The task is to identify, from 11 crystals that contain barium, a crystal whose mean nearest-neighbour distance equals 2.881 Å within 0.030 Å. I proceed candidate by candidate, calculating the mean nearest-neighbour distance with PBEsol in VASP 6.6.1. To guide the search, I use the mean atomic mass, which is known for all candidates and given below.

```
candidate    structure  mean atomic mass (u)
BaCd2AsP          P4mm                    94
BaCaLi2H6        Fm-3m                    20
BaSrHf2O6       Pmc2_1                    68
BaAgTeF         P4/nmm                    98
BaHgP         P6_3/mmc                   123
Ba3HfTi2O9        P4mm                    55
Ba2GePbO6       P4/mmm                    65
BaNiS3        P6_3/mmc                    58
Ba2Ag2O3          C2/m                    77
Ba2VMoO6        P4/mmm                    52
Ba5NaCaLiN2       Amm2                    78
```

My choice is guided by earlier results for crystals that contain barium, in which those with a higher mean atomic mass mostly also show a larger mean nearest-neighbour distance.

1. A first calculation, for Ba2VMoO6, gives 2.134 Å.
2. As the value is too low, I went on to BaAgTeF, whose mean atomic mass of 98 u is higher. The calculation gives 2.747 Å.
3. This is too low, so I turned to a crystal with a higher mean atomic mass: BaHgP, whose mean atomic mass is 123 u. It gives 2.895 Å.

I stop here, since this crystal meets the target of 2.881 Å.